**Choosing among crystals of space group P-6 that contain phosphorus by their formation energies**

Which of 12 crystals of space group P-6 that contain phosphorus has a formation energy of −0.2897 eV/atom, within 0.0300 eV/atom? The formation energy is calculated with MACE-MPA-0 in MACE, one candidate at a time. Earlier calculations give the mean nearest-neighbour distance of each candidate, as listed in the table below.

| candidate | mean nearest-neighbour distance (Å) |
|---|---|
| Ni6AsP2 | 2.296 |
| Ti2Ru2AsP | 2.463 |
| Hf3Sn3P5N3 | 2.224 |
| Ca3Cu3SbAsP | 2.749 |
| Ge3Sn3P2N6 | 1.982 |
| TaNb5P6 | 2.452 |
| Mn3Co3As2P | 2.330 |
| Zr2Ru2AsP | 2.569 |
| ScIr6AsP3 | 2.334 |
| Zr3Sn3P5N3 | 2.240 |
| Mn3Cu3SbP2 | 2.426 |
| Mn3Pt3SbP2 | 2.479 |

In crystals of space group P-6 that contain phosphorus, as earlier results show, the formation energy is mostly lower where the mean nearest-neighbour distance is larger. This points to which candidate to take. For the first candidate, Ge3Sn3P2N6, the calculation gives 0.1902 eV/atom. To bring the value down, we pick a crystal whose mean nearest-neighbour distance is larger: Ni6AsP2, at 2.296 Å. The result is −0.4208 eV/atom. From a straight line through the two latest results, we expect the target near a mean nearest-neighbour distance of 2.229 Å. The nearest remaining candidate is Hf3Sn3P5N3, with 2.224 Å, which gives −0.3112 eV/atom. No further crystals need to be checked, since this one is within the tolerance of the target.